The goal is a mean nearest-neighbour distance of 2.2376 Å for AlBAs2 (P-4m2), within 0.0020 Å. The setting varied is the biaxial strain in the (001) plane. Calculations use PET-OMAD-S in UPET. The available settings are limited to -1, 0, +1 and +2 %.

The first run is at +1 %. It gives 2.2265 Å.

The current value is too low. It is known that stretching a crystal usually moves its atoms apart. The search therefore moves to +2 %, which gives 2.2367 Å.

The target of 2.2376 Å is reached within the tolerance. The search stops after two runs.